Which of 10 crystals of space group I-4m2 that contain phosphorus has a maximum zone-centre phonon frequency without LO shift of 496.51 cm⁻¹, within 9.00 cm⁻¹? The maximum zone-centre phonon frequency without LO shift is calculated with PET-OMat-S+D3(BJ) in UPET 0.3.1, one candidate at a time.

Table of bulk moduli for the candidates, taken from earlier calculations:

```
candidate  bulk modulus (GPa)
Al5Sb2P3                71.24
In2BAs2P                72.61
Al2GaSbP2               70.93
Al2GaP2N               106.06
Al2InAsP2               75.51
Cs5SrCaP3               21.13
Al5As2P3                82.36
AlIn2As2P               63.45
GaIn2As2P               61.29
Al2BAsP2                99.64
```

Within crystals of space group I-4m2 that contain phosphorus, earlier results suggest that a higher bulk modulus mostly means a higher maximum zone-centre phonon frequency without LO shift. Candidates picked with that in mind.

The first crystal calculated is Al5Sb2P3, giving 430.14 cm⁻¹.

The value is too low, so the next pick has a higher bulk modulus. Al5As2P3, with 82.36 GPa, gives 464.08 cm⁻¹.

From a linear estimate the target should lie at a bulk modulus of about 92.99 GPa. The nearest candidate still untried is Al2BAsP2, at 99.64 GPa, which gives 642.73 cm⁻¹.

Search closed without a match. Going by the results so far and the rule used to guide the search, the crystal sought should have a bulk modulus between 82.36 GPa and 99.64 GPa, but none of the untried candidates falls in that range. Closest result: Al5As2P3, at 464.08 cm⁻¹.